We look for a crystal with a minimum direct gap of 7.1 eV, give or take 0.2 eV, among 11 crystals of three elements. The calculations use MS2 in GPAW and are done for one candidate at a time. A relaxation with PBEsol preceded these calculations and provided the crystal structures.

The table below lists the candidates with their mean atomic mass, which is already known.

| candidate | structure | mean atomic mass (u) |
|---|---|---|
| Si3Ge3N8 | P-6 | 29.6 |
| SrSb2O6 | P-31m | 47.5 |
| GaIn2P3 | Imm2 | 65.4 |
| NaTaSe3 | R3c | 88.2 |
| Al6TeO12 | R-3 | 25.3 |
| KAlF4 | Cmmm | 23.7 |
| PbZrO3 | I4/mcm | 69.3 |
| In2BP3 | P3m1 | 55.6 |
| Sc2TeSe2 | I-4m2 | 75.1 |
| Hf3Si3N8 | P-6 | 52.3 |
| AlGaO3 | R-3 | 28.9 |

We can be guided by a trend seen before in crystals of three elements: those with a higher mean atomic mass mostly have a smaller minimum direct gap. We start with PbZrO3. The calculation gives 2.3 eV. The result is below the target. The next candidate should have a lower mean atomic mass, so we take KAlF4 (23.7 u) and obtain 7.2 eV. The result fits the target of 7.1 eV, so this is the crystal we wanted. In all, the search took two runs.